### The minimum optical phonon frequency of RhIrO4 (Cmmm) versus the pressure, and where it meets the target

At what pressure does RhIrO4 (Cmmm) get a minimum optical phonon frequency of 101 cm⁻¹, within 1 cm⁻¹? Calculations with PET-OMAD-S in UPET 0.3.1 answer that. Runs were only possible at 0, 4, 8, 12 and 16 GPa, so the answer is limited to those points.

A first run at 0 GPa yields 136 cm⁻¹. With the first run at the end of the range already too high, the search could only move one way. Running 4 GPa gave 115 cm⁻¹.

From a linear estimate through the last two runs, the target should be near 6.7 GPa. The closest available setting, 8 GPa, gives 104 cm⁻¹. Still short of the target after a step the right way, so the run goes on to 12 GPa. It gives 101 cm⁻¹. Close enough: the result is within tolerance, and four runs were needed in total.